### Picking one of the crystals that contain palladium by its mean nearest-neighbour distance

Which of 9 crystals that contain palladium has a mean nearest-neighbour distance of 2.3586 Å, within 0.0200 Å? We calculate the mean nearest-neighbour distance with SevenNet-0 in SevenNet 0.13.0, one candidate at a time. The table below gives the known mean atomic mass of each candidate.

```
candidate               structure  mean atomic mass (u)
AlCuPd2                    P4/mmm                    76
In4Ni3Cu2Ag2Pd5                Cm                    94
MgPd3                  Cu3Au type                    86
KPdF3            cubic perovskite                    41
MnFePd                       P3m1                    72
NiAgPd4Sn2                   Pmmm                   104
YbPd4Pt                      Cmmm                   132
InPd                    CsCl type                   111
Co3PdSi8                     Cmmm                    42
```

Among crystals that contain palladium, a higher mean atomic mass mostly goes with a larger mean nearest-neighbour distance, according to earlier results. That helps us pick the next candidate.

1. First up is NiAgPd4Sn2, with a mean nearest-neighbour distance of 2.8048 Å.
2. We are above the target. So we look for a lower mean atomic mass. Co3PdSi8, at 42 u, gives 2.3179 Å.
3. That is too low. So next we pick a crystal with a higher mean atomic mass: MnFePd, at 72 u. It gives 2.4989 Å.

After three runs, the search stops here without a match. The results so far, read together with the rule that guided the search, put the wanted mean atomic mass between 42 u and 72 u. None of the untried candidates falls in that range. The closest result was for Co3PdSi8, at 2.3179 Å.